# Finding the pressure that gives LaAgSO (P3m1) the wanted lattice parameter a

For LaAgSO (P3m1), which pressure gives a lattice parameter a of 4.127 Å within 0.001 Å? Calculations with PBEsol in GPAW 26.7.0 answer this. Results can be obtained only for 0, 0.5, 1 and 1.5 GPa.

We begin at 0.5 GPa and get 4.132 Å.

The value so far is too high. Since pressure usually shortens the lattice parameters, the next setting is 1 GPa. It gives 4.125 Å.

No setting meets the tolerance. The target 4.127 Å lies between the results for 0.5 GPa and 1 GPa, two neighbouring settings. Neither is close enough. The nearest is 1 GPa, with 4.125 Å. A straight line between the two results reaches the target at about 0.86 GPa.